We look for the biaxial strain in the (001) plane at which BaCrO2 (P4/mmm) has a density of 5.946 g/cm³, within 0.009 g/cm³. The runs use PBE in GPAW 26.7.0. Runs can be carried out at -3, -2, -1 and 0 % and at no other setting.

Starting at 0 % gives 5.875 g/cm³. The current result is too low. It is known that stretching a crystal usually lowers its density. The search therefore moves to -2 %, which yields 6.002 g/cm³. From the last two runs, a straight line puts the target near -1.1 %. Taking the closest setting, -1 %, gives 5.947 g/cm³. The tolerance is met, so no further run is needed.